This entry records a search for the share of F replaced by O at which AlTlF4 (P4/mmm) attains a lattice parameter a of 3.6437 Å to within 0.0020 Å, using PBEsol in Quantum ESPRESSO. For this question the available runs cover 0, 3.12, 6.25 and 12.5 % only.

A first calculation at 6.25 % returns 3.6372 Å. Since the result is too low and one run cannot indicate the direction, 12.5 % is tried next, with the result 3.6197 Å. By a linear estimate from the last two runs, the target should lie near 3.9 %. Using the closest available setting, 3.12 %, gives 3.6449 Å. This meets the target of 3.6437 Å within the tolerance, and the search is complete.